I wanted the strain along [111] under uniaxial stress at which CsMgF3 (cubic perovskite) has a transverse strain of -0.6 %, to within 0.1 %. To find it, I ran PBEsol in VASP. Runs are possible at -3, -1.5, +1.5 and +3 % and at no other settings.

I began with -1.5 % and got 0.3 %.
The result so far is too high. Since a crystal that is stretched in one direction usually shrinks across it, I moved to +3 %, which gives -0.6 %.
+3 % gives -0.6 %, close enough to -0.6 %. Done after two runs.